Among 10 films that contain aluminium, we look for one with an ionisation energy of 5.94 eV, within 0.04 eV. The ionisation energy is calculated for one candidate at a time with MS2 in GPAW 26.7.0. These calculations start from structures that had already been relaxed, using PBE rather than the method applied here.

The table below gives the band gap for each candidate, taken from earlier calculations.

| candidate | crystal structure | film | band gap (eV) |
|---|---|---|---|
| GaAlAs2(11-20) | R3m | 8.1 Å | 1.34 |
| AlGa2SbAs2(100) | I-4m2 | 4.2 Å | 1.19 |
| Al4GaAs2P3(100) | Imm2 | 7.9 Å | 1.65 |
| AlGaPN(11-20) | R3m | 7.1 Å | 1.27 |
| AlB2P3(11-20) | P3m1 | 8.5 Å | 0.80 |
| AlP(110) | zinc blende | 5.8 Å | 0.66 |
| Al2GaP3(11-20) | P3m1 | 3.9 Å | 2.52 |
| AlGaInP3(010) | Cm | 4.0 Å | 2.30 |
| NaAlGe(100) | P4/nmm | 4.2 Å | 0.37 |
| Al2O3(11-20) | R-3 | 9.7 Å | 4.02 |

In earlier results for films that contain aluminium, the band gap and the ionisation energy have mostly risen together, so that a larger band gap meant a higher ionisation energy. The search follows this trend.

For GaAlAs2(11-20), tried first, the ionisation energy is 5.43 eV.

To bring the value up toward the target, we take Al4GaAs2P3(100), with a larger band gap of 1.65 eV. Its result is 5.82 eV.

This is too low, so the next candidate should have a larger band gap: AlGaInP3(010), with 2.30 eV. It gives 5.93 eV.

With this, the target of 5.94 eV is met within the tolerance, and the search among the crystals is over.